**Pressure and the c-axis Drude plasma energy of MoSi2 (I4/mmm)**

At which pressure does the c-axis Drude plasma energy of MoSi2 (I4/mmm) reach 2.92 eV, within 0.01 eV? PBEsol calculations in the unnamed code are used to find out. Runs are available only at 0, 3, 6, 9 and 12 GPa.

The first run, at 0 GPa, gives 2.75 eV. With the first run at an end of the range and its result too low, the remaining candidates lie on one side. 6 GPa is run next and gives 2.86 eV. A straight line through the last two runs reaches the target at about 9.3 GPa. The nearest available setting, 9 GPa, gives 2.92 eV. The result matches the target of 2.92 eV within the tolerance, so the search stops after three runs.

The following table gives every run in the sequence in which it was carried out.

| pressure (GPa) | c-axis Drude plasma energy (eV) |
|---|---|
| 0 | 2.75 |
| 6 | 2.86 |
| 9 | 2.92 |